Pressure required for a specified lattice parameter a in InAgPCl (P-6m2)

At which pressure does the lattice parameter a of InAgPCl (P-6m2) come to 4.6250 Å, within 0.0200 Å? Calculations with PBE in VASP 6.6.1 answer this. Calculations can be carried out for 0, 2, 4 and 6 GPa only, and at no other setting.

The first run, at 0 GPa, gives 4.6661 Å.

The current value is too high. Since pressure usually shortens the lattice parameters, the next run uses 2 GPa. It gives 4.5889 Å. The results for the adjacent settings 0 GPa and 2 GPa enclose 4.6250 Å, yet each lies outside the tolerance. The closest result belongs to 2 GPa and amounts to 4.5889 Å. Joining the two results by a straight line gives an estimate of about 1.1 GPa for the target.